Which of these 9 crystals of space group C2/m has a transverse speed of sound of 2.313 km/s, within 0.050 km/s? To find out, I calculate the transverse speed of sound for one candidate at a time with PBE in VASP 6.6.1. Here are the candidates with their mean atomic masses, which are known in advance:

```
candidate,mean atomic mass (u)
Na3Li2Cl5,26
NaLi2Rh3O6,37
Mg4ZnSe5,56
MnCdO2,50
NiCu2Pt,95
Ni3P2Cl2,44
ZnSiO3,28
Ba2TaBiO6,76
Zr3GeO8,40
```

In earlier results for crystals of space group C2/m, the ones with a higher mean atomic mass were mostly the ones whose transverse speed of sound was lower, and that guided the order of the search.

1. The first candidate was ZnSiO3, with a transverse speed of sound of 3.551 km/s.
2. The value is too high, so the next choice was Mg4ZnSe5, whose mean atomic mass is higher at 56 u. It came out at 2.963 km/s.
3. From the two latest results, a straight line suggests a mean atomic mass of roughly 87 u. Among the remaining candidates, NiCu2Pt is closest with 95 u. Its result was 2.344 km/s.

That matches the target of 2.313 km/s within the tolerance, so this is the crystal I was looking for. It took three runs to find it.